Which of 8 films with (001) faces that contain carbon has a work function of 4.56 eV, within 0.06 eV? The work function is calculated with PBEsol in the unnamed plane-wave code, one candidate at a time.

The table below lists the mean nearest-neighbour distance of each candidate from earlier calculations.

| candidate | crystal structure | film | mean nearest-neighbour distance (Å) |
|---|---|---|---|
| Ta2VC3(001) | Immm | 9.2 Å | 2.11 |
| ZrTi2C3(001) | – | 13 Å, Zr at the surface | 2.13 |
| PaC2(001) | I4/mmm | 12.2 Å | 1.68 |
| Ta4NbC4(001) | I4/m | 4.4 Å | 2.14 |
| LaC2(001) | I4/mmm | 16.3 Å | 1.72 |
| HfTi2C3(001) | – | 13 Å, Hf at the surface | 2.13 |
| La2SiC3(001) | – | 13 Å, Si at the surface | 1.88 |
| Pa3Si2C4(001) | – | 9 Å, Si at the surface | 1.92 |

Among films with (001) faces that contain carbon, a larger mean nearest-neighbour distance has mostly gone with a smaller work function in earlier results, and the search uses this as a guide.

Starting with Ta4NbC4(001), the result is 3.54 eV. Below the target, the search moves to a smaller mean nearest-neighbour distance and takes LaC2(001) (1.72 Å). This gives 4.20 eV. This is too low, so a crystal with a smaller mean nearest-neighbour distance is next: PaC2(001), with a mean nearest-neighbour distance of 1.68 Å. It gives 4.66 eV. After three runs, the search was closed without finding the sought crystal. The results indicate that a match requires mean nearest-neighbour distance from 1.68 Å to 1.72 Å. None of the candidates not yet computed lies within these bounds. The best result was 4.66 eV, obtained for PaC2(001).